This section determines the share of Fe replaced by Ni that brings the net spin moment per atom of Fe2B (I4/mcm) to 0.960 μB within 0.040 μB. The calculations use optB86b-vdW in VASP 6.6.1. A relaxation with PBEsol precedes these calculations and fixes the crystal structures. The setting must come from the list 0, 25, 50 and 75 %, as these are the only values at which a run is possible.

The first run, at 50 %, gives 0.683 μB. We are below the target but cannot yet tell which way to move, so we calculate at 0 % as well. This gives 1.108 μB. The last two runs, joined by a straight line, point to roughly 17 %. We choose 25 %, the nearest available setting, and find 0.972 μB. This lies within the tolerance, and the search ends after three runs.